The task is to find the biaxial strain in the (0001) plane at which the volume per atom of Ga2AsP (R3m) reaches 22.238 Å³, within 0.040 Å³. Each run is a PBE calculation in VASP. Only the settings 0, +0.75, +1.5 and +2.25 % are supported for runs.

The search starts at +1.5 %, where the result is 22.789 Å³. The result is too high, and because stretching a crystal usually gives it more volume, the search moves to 0 %. This run gives 22.249 Å³. This is within the tolerance of the target, and the search ends after two runs.